# Biaxial strain in the (0001) plane as a control on the minimum direct gap of Cu3TeS3Cl (R3m)

We ask at which biaxial strain in the (0001) plane the minimum direct gap of Cu3TeS3Cl (R3m) reaches 0.61 eV, within 0.01 eV, and answer this with calculations using LDA+SOC in GPAW 26.7.0. A prior relaxation with PBE supplies the crystal structures for these calculations. Only the settings -1.6, -0.8, 0, +0.8 and +1.6 % enter the calculations, so the answer must come from among them.

At 0 %, the first calculation yields 0.68 eV.
The first value is too high, but the way down is not yet clear. A run at +1.6 % gives 0.61 eV.
This meets the target of 0.61 eV within the tolerance, so no further runs are needed.